A sequence of runs with r2SCAN in VASP is carried out to identify the biaxial strain in the (0001) plane at which the minimum direct gap of MnGeO3 (R-3) equals 2.16 eV within 0.01 eV. The settings considered here are restricted to -1.5, -1, -0.5 and 0 %.

The search is begun at -1 %, where 2.22 eV is found.

Since the value is too high and the direction of change is not yet known, a second calculation is carried out at -1.5 %, yielding 2.27 eV.

A linear estimate from the last two runs places the target near -0.40 %. The closest setting available is -0.5 %, and it yields 2.16 eV.

With this value, the target of 2.16 eV is met within the tolerance, so the search was ended after three runs.

All runs described above are listed in the table below in the order in which they were performed.

| strain (%) | minimum direct gap (eV) |
|---|---|
| -1 | 2.22 |
| -1.5 | 2.27 |
| -0.5 | 2.16 |